For Ga3Tl3TeSe5 (Cm), the aim is a band gap of 0.69 eV within 0.03 eV. The share of Ga replaced by Al is varied, and each setting is calculated with r2SCAN+D3(BJ) in the unnamed code. We were able to run the calculations at 0, 33.3, 66.7 and 100 %, and at no other settings.

The initial setting is 0 %, and it gives 0.52 eV. The starting setting was at one end of the range, and the value it produced is too low. This leaves only settings on one side to try. We therefore continue with 33.3 %, which yields 0.67 eV. This is within the tolerance, and the search ends with two runs in total.